### Finding the pressure that gives TiTaRu2 (P4/mmm) a target maximum zone-centre phonon frequency without LO shift

Calculations with MACE-MPA-0 in MACE 0.3.16 are used to find out at which pressure the maximum zone-centre phonon frequency without LO shift of TiTaRu2 (P4/mmm) equals 277 cm⁻¹, to within 1 cm⁻¹. Calculations are possible at 0, 2, 4 and 8 GPa. Settings in between these values are not covered.

The starting point is 0 GPa, and the result there is 269 cm⁻¹.
The first run used the setting at one end of the available range, and its result was too low. Only settings on one side of it remain, so the next run uses 4 GPa, which gives 281 cm⁻¹.
A straight line through the last two runs reaches the target at about 2.7 GPa. The nearest available setting is 2 GPa, which gives 275 cm⁻¹.
At this point the search stops with no match. The results for 2 GPa and 4 GPa enclose the target of 277 cm⁻¹, but both lie outside the tolerance, and no setting exists between them. The closest result belongs to 2 GPa, which gives 275 cm⁻¹. A straight line through the two results meets the target at about 2.7 GPa.